Objective: one of 10 crystals that contain copper with a bulk modulus of 62 GPa, to within 3 GPa. Method: CHGNet 0.3.0 in the chgnet package, one candidate per run.

Previously calculated mean nearest-neighbour distances for all candidates are as follows.

| candidate | mean nearest-neighbour distance (Å) |
|---|---|
| Cu2O (Pn-3m) | 1.8540 |
| GaCuW2O8 (P2) | 1.9195 |
| MnCuO2 (P4/mmm) | 2.0944 |
| SrCuO2 (P4/mmm) | 2.1369 |
| NiCuO4 (Imma) | 1.8935 |
| NiCu5O8 (R-3m) | 1.9400 |
| InCuTe2 (I-42d) | 2.6646 |
| CuSnPF (P4/mmm) | 2.2770 |
| CuCl (zinc blende) | 2.3384 |
| ZnCu2GeS4 (I-42m) | 2.3009 |

Previous results for crystals that contain copper establish a tendency for the bulk modulus to be lower where the mean nearest-neighbour distance is larger. The search makes use of this. The search starts with Cu2O: 141 GPa. The next candidate, CuCl, has a larger mean nearest-neighbour distance of 2.3384 Å, chosen because the last result was too high. Its result is 62 GPa. The crystal therefore matches the target of 62 GPa within tolerance, after two runs.